## A target isotopically pure lattice thermal conductivity at 300 K among crystals of three elements

The search covers 12 crystals of three elements. The target is an isotopically pure lattice thermal conductivity at 300 K of 2.99 W/(m K) with a tolerance of 0.70 W/(m K), and each candidate is calculated singly with PET-OMat-S+D3(BJ) in UPET 0.3.1.

Earlier calculations give the transverse speed of sound of each candidate. The values are listed below.

```
candidate              transverse speed of sound (km/s)
AlInAs2 (P-4m2)                                     2.5
NbGaO4 (I-4m2)                                      2.9
CsZnAs (P-6m2)                                      2.0
CsMgSb (P4/nmm)                                     1.7
Zn3CdO4 (P-4m2)                                     2.2
Zn2TeSe (I-42d)                                     2.1
Sr6GeO8 (Fm-3m)                                     3.4
KCdP (P4/nmm)                                       2.1
Mg3PbSe4 (P-43m)                                    0.8
TiCoAs (half-Heusler)                               3.6
Ga5InAs6 (P3m1)                                     2.5
NbAlO4 (I-4m2)                                      3.8
```

For crystals of three elements, those with a higher transverse speed of sound have mostly shown a higher isotopically pure lattice thermal conductivity at 300 K in earlier results. The choice of the next candidate follows this pattern.

The first candidate is Ga5InAs6. Its isotopically pure lattice thermal conductivity at 300 K comes out as 13.71 W/(m K). Too high a value calls for a lower transverse speed of sound. The candidate CsMgSb, with 1.7 km/s, is calculated next and gives 2.25 W/(m K). The last two results define a straight line that meets the target at a transverse speed of sound near 1.8 km/s. The candidate CsZnAs, with 2.0 km/s, comes closest. The calculation gives 2.92 W/(m K). It meets the target of 2.99 W/(m K) within the tolerance. The search ends after three runs.